At which strain along [001] under uniaxial stress does the transverse strain of LaPdRuSn2 (I-4m2) come to -0.6 %, within 0.1 %? This is answered with calculations in VASP, using PBEsol. Calculations are available only at -1.6, -0.8, +0.8 and +1.6 %.

The first setting tried is -0.8 %. The calculation gives 0.3 %. The current value is too high. From physics, a crystal that is stretched in one direction usually shrinks across it. The search therefore moves to +1.6 %. This run gives -0.6 %. The result lies within the tolerance. The search took two runs in total.